### Finding a crystal with a given band gap among crystals of space group P6_3mc

Here is the question. Which of these 8 crystals of space group P6_3mc has a band gap of 0.862 eV, within 0.040 eV? We calculate the band gap one candidate at a time, with LDA (VWN) in FLEUR. All structures had already been relaxed with r2SCAN. The values here were calculated on those structures.

One thing is known in advance: the mean atomic mass. This table gives it for each candidate.

```
candidate  mean atomic mass (u)
SiC                        20.0
ZnHgSe2                   106.0
TiSi2C3                    23.3
HfSiC2                     57.6
ScAuGe                    104.9
ZrSiC2                     35.8
ZnHgS2                     82.5
HfSi2C3                    45.1
```

Among crystals of space group P6_3mc, earlier results link the two properties. A higher mean atomic mass mostly comes with a smaller band gap. That guides the next choice.

The search begins with ZnHgS2. Its band gap is 0.215 eV. Below target. We go to HfSi2C3, with its lower mean atomic mass of 45.1 u, and get 0.875 eV. This is close enough to 0.862 eV. So this crystal is the one we wanted.